The aim here is to find the biaxial strain in the (010) plane at which Ba3HfTi2O9 (Amm2) has a mean nearest-neighbour distance of 2.0796 Å, within 0.0009 Å. The mean nearest-neighbour distance was calculated with PBEsol in VASP. Only the settings -2.25, -1.5, -0.75 and 0 % are accessible in these calculations.

The first run, at -0.75 %, gives 2.0926 Å.

At this point the value is too high. It is known that stretching a crystal usually moves its atoms apart. Following this, we chose -2.25 %, which gives 2.0791 Å.

This value is close enough to the target of 2.0796 Å, and no further runs are needed.

If one interpolates between the runs, 2.0796 Å is reached exactly at roughly -2.194 %.